In this exercise, the biaxial strain in the (010) plane is varied until the strain normal to the plane of ScTi3C4 (Cmmm) lies within 0.20 % of 2.15 %. The strain normal to the plane is calculated with GFN1-xTB in tblite 0.8.0. Runs can only be set up at the following settings: -3, -1.5, +1.5 and +3 %.

The search begins at +1.5 %, which gives −1.01 %.

So far the result is too low, and it is known that a crystal that is stretched in a plane usually gets thinner across it. The search therefore continues with −3 % and obtains 2.22 %. The target of 2.15 % is now met within the tolerance, and the search is complete.